Calculations at the PBEsol level in VASP 6.6.1 are used here to find at which biaxial strain in the (001) plane the minimum direct gap of Sc4InN5 (I4/m) equals 1.372 eV, within 0.010 eV. At present, the calculations can be carried out at -1, 0, +1 and +2 % only.

At 0 %, the first result is 1.436 eV. Next comes -1 %, because the value is too high and one run alone does not tell which way to go. This gives 1.367 eV. Being within the tolerance, this result concludes the search. For exactly 1.372 eV, the interpolated setting is about -0.93 %.